Calculations with PBE in CP2K are used to determine the pressure at which Sr6TeCN2 (P4/mmm) has a lattice parameter a of 4.91 Å, to within 0.01 Å. No settings other than 0, 1.5, 3 and 6 GPa were considered in the runs.

Starting at 1.5 GPa, the result is 5.05 Å.

The current value is too high, and the physics offers a clear guide here: pressure usually shortens the lattice parameters. Following this, the search turns to 6 GPa, where the value is 4.91 Å. With the result now inside the tolerance, the search ends. It required two runs in all.